For 9 crystals that contain manganese, the task is to find one whose maximum instantaneous d-shell moment equals 3.5 μB within 0.1 μB, by calculating the maximum instantaneous d-shell moment of single candidates in w2dynamics with PBEsol+DMFT. The geometries were taken from an earlier relaxation with r2SCAN. The calculations assume a paramagnet at 600 K. The following values of maximum lasting d-shell moment were taken from earlier calculations on the candidates.

\begin{tabular}{lrr}
\hline
candidate & structure & max. lasting moment of a d shell (μB) \\
\hline
Mn3Sn & Cu3Au type & 3.499 \\
Mn2AlAgO4 & I-42m & 4.818 \\
BaMn3O4 & Cmmm & 4.783 \\
MnCu4HgGe2Te8 & Amm2 & 4.307 \\
MnAlCo2 & P4\_2/mmc & 3.297 \\
Mn2AlCo4Ge & P4/mmm & 3.365 \\
MnNi6Sn & P4/mmm & 3.478 \\
Mn4Al5Co & P4/mmm & 2.563 \\
Mn2SiGe & P2\_1 & 1.165 \\
\hline
\end{tabular}

For crystals that contain manganese, earlier results indicate that the maximum instantaneous d-shell moment is mostly larger where the maximum lasting d-shell moment is larger. The candidates are chosen on this basis.

A first calculation for Mn4Al5Co gave a maximum instantaneous d-shell moment of 3.0 μB. As the last result is too low, MnAlCo2, with a larger maximum lasting d-shell moment (3.297 μB), was calculated next and gave 3.5 μB. The result lies within the tolerance, and the crystal is taken as the one that was looked for.